## Which biaxial strain in the (0001) plane yields the wanted Fermi velocity in TaS2 (R3m)

Which biaxial strain in the (0001) plane gives TaS2 (R3m) a Fermi velocity of 2.81 ×10⁵ m/s? A deviation of up to 0.01 ×10⁵ m/s is accepted. The Fermi velocity is calculated with r2SCAN+rVV10 in VASP. Only -2, -1, 0, +1 and +2 % are open to calculation.

The first run, at 0 %, gives 2.69 ×10⁵ m/s. The result lies below the target. Which way to move is not yet clear, so a second run follows at -1 %. It gives 2.77 ×10⁵ m/s.

The last step went the right way, but not far enough. We go further, to -2 %, and get 2.83 ×10⁵ m/s. -2 % and -1 % are neighbours, and the target of 2.81 ×10⁵ m/s falls between their results. Neither is close enough. The better of the two is -2 %, at 2.83 ×10⁵ m/s. Between them, a straight line crosses 2.81 ×10⁵ m/s at about -1.7 %.